Calculations with rev-vdW-DF2 in VASP are used, one candidate at a time, to find which of 9 crystals of space group R3m has a band gap of 0.56 eV to within 0.10 eV. Earlier calculations give the formation energy of each candidate, as listed below.

| candidate | formation energy (eV/atom) |
|---|---|
| SiPbSe3 | -0.25 |
| GaInAsCl | -0.39 |
| InSnBiTe4 | -0.25 |
| ZnFePBr | -0.11 |
| NaBiHN | 0.15 |
| ScGe2BiS5 | -0.81 |
| GeSb2S4 | -0.33 |
| VPb3PO8 | -2.04 |
| NbPb3PO8 | -2.04 |

Among crystals of space group R3m, a higher formation energy has mostly gone with a smaller band gap in earlier results, and the choice of candidates follows this.

1. First, ZnFePBr is calculated, giving a band gap of 0.00 eV.
2. Too low a result points to a lower formation energy, and GaInAsCl, at -0.39 eV/atom, is calculated next, yielding 0.90 eV.
3. To bring the value down, the next candidate is SiPbSe3, whose formation energy is higher at -0.25 eV/atom. The result is 0.00 eV.
4. According to a linear estimate from the last two results, the target lies at a formation energy of about -0.34 eV/atom. Among those left, GeSb2S4 is nearest (-0.33 eV/atom) and gives 0.18 eV.

After four runs, the search ends without a match. Going by the results so far and the rule that guided the search, the wanted crystal should have a formation energy between -0.39 eV/atom and -0.33 eV/atom, yet none of the untried candidates falls in that range. The closest result was that of GaInAsCl, with 0.90 eV.